### Steering the band gap of LiNbO3 (R-3) with the thickness of a film with (0001) faces

Which thickness of a film with (0001) faces puts the band gap of LiNbO3 (R-3) at 4.041 eV, allowing 0.006 eV either way? Runs with LDA in Quantum ESPRESSO 7.5 provide the answer. Runs were possible at a fixed set of values, namely 4.6, 9.2, 13.9 and 18.5 Å.

We start at 4.6 Å. The result is 4.099 eV. The first result, from an end of the range, was too high. All remaining settings lie on one side of it. The next choice is 13.9 Å. That run returns 3.978 eV. Between 4.6 Å and 13.9 Å, the value crosses the target. The next step is 9.2 Å, within that interval. It returns 4.037 eV. This result is close enough to the target of 4.041 eV. The search is over after three runs.